## Biaxial strain in its plane required for a given minimum direct gap of Zr3Hf2S10 (single layer)

The question is which biaxial strain in its plane brings the minimum direct gap of Zr3Hf2S10 (single layer) to 1.325 eV, within 0.030 eV. It is answered by PBE calculations carried out with the unnamed code. Runs are available at -2.4, -1.2, 0, +1.2 and +2.4 % and at no intermediate or further settings.

A first run at -2.4 % results in 0.937 eV.
With the first run at the edge of the range giving too low a value, the search could only move in one direction. 0 % was therefore used next and gave 1.220 eV.
A linear estimate from the last two results gives about +0.9 %. The closest setting that can be used is +1.2 %, and it gives 1.345 eV.
This meets the target: at +1.2 %, the value is 1.345 eV.